Goal of this search: a volume per atom of 11.443 Å³ for Ta2Nb2V2C5N (Pm), with a tolerance of 0.020 Å³. The setting varied is biaxial strain in the (001) plane. Calculations use PET-OMat-S in UPET 0.3.1. Only a limited set of settings is available. It consists of -2, -1, 0, +1 and +2 %.

The search begins at 0 %, with a result of 11.326 Å³. Our value is too low. Because stretching a crystal usually gives it more volume, the search moves toward +1 %. That run gives 11.438 Å³. Close enough. The target of 11.443 Å³ is reached, and the search ends after two runs.